Among 11 crystals that contain yttrium, one with an elastic constant C11 of 116.26 GPa within 10.00 GPa is sought. The calculations use PET-MAD-S 1.6 in UPET, one candidate at a time.

Earlier calculations already provide volume per atom for all candidates, summarised in this table.

| candidate | volume per atom (Å³) |
|---|---|
| YGa5N6 (P3m1) | 12.41 |
| YTe (rock salt) | 29.13 |
| YCdPd (half-Heusler) | 24.38 |
| LuYAuOs (F-43m) | 20.57 |
| YIn5N6 (P31m) | 16.02 |
| Y3ScGa4In4N12 (P3m1) | 11.86 |
| Y2ScAlN4 (R3m) | 12.21 |
| YIn (CsCl type) | 26.48 |
| Y2Sc5N7 (R-3m) | 12.22 |
| YInN2 (P4/mmm) | 13.74 |
| Y4As2Te3 (P-43m) | 37.58 |

For crystals that contain yttrium, earlier results indicate that elastic constant C11 mostly falls where volume per atom is larger. The search uses this to pick candidates.

A first calculation on Y2ScAlN4 yields 311.99 GPa. Since the result is above the target, YIn is chosen next for its larger volume per atom of 26.48 Å³. Its result is 50.13 GPa. Next, YCdPd is chosen, since its volume per atom of 24.38 Å³ lies nearest to the 22.88 Å³ given by a straight line through the last two results. It gives 98.05 GPa. From the last two results, a straight line points to a volume per atom of about 23.58 Å³. Closest to that is LuYAuOs, with 20.57 Å³, which gives 142.30 GPa. After four runs, the search has not found the wanted crystal. The results so far, together with the rule that guided the search, place its volume per atom between 20.57 Å³ and 24.38 Å³, yet none of the untried candidates falls in that range. The closest result came from YCdPd, with 98.05 GPa.